At which share of Mg replaced by Ca does the density of Mg3CdI2N2 (Cmm2) come to 3.948 g/cm³, within 0.030 g/cm³? Calculations with PET-OMat-S in UPET answer this. Runs are available only at the following settings: 0, 33.3, 66.7 and 100 %.

The search starts at 100 %, which gives 3.638 g/cm³. The first run used an end setting of the range and the result was too low. Only settings on one side remain. The next run uses 66.7 %, which gives 3.876 g/cm³.

The result moved toward the target but did not reach it, so the search continues to 33.3 %, which gives 3.943 g/cm³. The result meets the target of 3.948 g/cm³ within tolerance. The search ends after three runs.